Which of 17 crystals that contain boron has a mean nearest-neighbour distance of 2.0810 Å, within 0.0300 Å? The mean nearest-neighbour distance is calculated with PET-OMat-S in UPET, one candidate at a time.

The candidates are listed below together with their known mean atomic mass.

```
candidate        mean atomic mass (u)
YSc2BN4 (Pmmm)                   30.7
MnFeB (P4/mbm)                   40.5
Fe3PtB2 (Fmm2)                   64.0
Al2B3N5 (Cm)                     15.6
YSc2B3N6 (C2)                    24.6
Nb3VB4 (Pm)                      46.6
NiCuBC (Amm2)                    36.3
AlMo2B2 (Cmmm)                   48.1
Ti6Sn2B (P-62m)                  59.5
Al2CuB6 (C2/m)                   20.3
CaMgB8 (Pmn2_1)                  15.1
ScGa2BP4 (Pm)                    39.9
La3Ru8B6 (Fmmm)                  75.9
TaB (rock salt)                  95.9
InAu2BSe4 (I-4)                 104.4
Co3AlB (Pm-3m)                   42.9
B3PN2 (Imm2)                     15.2
```

Among crystals that contain boron, those with a higher mean atomic mass have mostly been found to have a larger mean nearest-neighbour distance as well. The choice is guided accordingly.

For CaMgB8, the first candidate, a mean nearest-neighbour distance of 1.8703 Å is calculated.

As the value lies below the target, NiCuBC is selected, having a higher mean atomic mass of 36.3 u. It gives 1.8304 Å.

The result for NiCuBC moved away from the target, contrary to the rule of thumb, so the mean atomic mass is evidently not the only factor. The search is continued. Since the result is too low, a higher mean atomic mass is required. The candidate Ti6Sn2B (59.5 u) gives 2.5556 Å.

A straight line through the last two results puts the target at a mean atomic mass of about 44.3 u. Of the candidates left, Co3AlB comes nearest, at 42.9 u. It gives 2.0370 Å.

By a straight line through the last two points, the target lies near a mean atomic mass of 44.3 u. Nb3VB4, with 46.6 u, comes closest and gives 2.1106 Å.

The search is ended here, since this crystal is the one sought. It was found after five runs.